Using PET-OMat-S in UPET 0.3.1, we look for the pressure that brings the volume per atom of Y2GaAg (P4/mmm) to 23.04 Å³, allowing a tolerance of 0.09 Å³. No settings other than 0, 1.5, 3 and 6 GPa were considered in the runs.

At 3 GPa, the initial run returns 22.55 Å³.

The current value is too low, and the physics offers a clear guide here: pressure lowers the volume per atom. Following this, the search turns to 0 GPa, where the value is 23.55 Å³.

From a linear estimate based on the last two runs, the target should lie near 1.5 GPa. A run at the nearest available setting, 1.5 GPa, gives 23.02 Å³.

That result is close enough to the target, so no further runs are needed. In total the search took three runs.